For AlGa2As3 (Imm2), the strain along [010] under uniaxial stress giving a density of 4.544 g/cm³ within 0.004 g/cm³ is located with PET-OMat-S calculations in UPET 0.3.1. Calculations are available only at -1.6, -0.8, 0, +0.8 and +1.6 %.

The calculation at +1.6 % comes first and gives 4.525 g/cm³. +0.8 % is chosen next because the value is too low and stretching a crystal usually lowers its density. It gives 4.544 g/cm³. The target of 4.544 g/cm³ is thus met within tolerance, after two runs.